Exercise: screening crystals that contain chlorine by effective hole mass

Calculations with PBEsol in FLEUR, one candidate at a time, are used to find which of 10 crystals that contain chlorine has an effective hole mass of 0.227 mₑ, within 0.050 mₑ. Before these calculations, the structures were relaxed with a different method, PBE.

We start from known values. The minimum direct gap of each candidate has been calculated before, and the table shows the results.

```
candidate           minimum direct gap (eV)
Li4Br3Cl (Pm-3m)                       5.01
PbClF (P6_3/mmc)                       3.52
In2BrCl (P4/mmm)                       1.02
CsPbBr2Cl (P4/mmm)                     1.71
NaCl (CsCl type)                       4.33
KNaCl2 (P-3m1)                         4.76
LiCuCl2 (P4/mmm)                       1.66
MgCl2 (rutile)                         4.36
Ca2PbCl6 (P-3m1)                       4.05
CsPbI2Cl (Pmmm)                        2.35
```

Earlier calculations on crystals that contain chlorine show that the effective hole mass mostly increases with the minimum direct gap. This rule, which we apply only to crystals that contain chlorine, guides the choice.

A calculation for NaCl comes first and yields 1.280 mₑ.

Too high. We therefore choose In2BrCl, whose minimum direct gap is smaller (1.02 eV), and find 0.253 mₑ.

That matches the target of 0.227 mₑ, and the search is complete.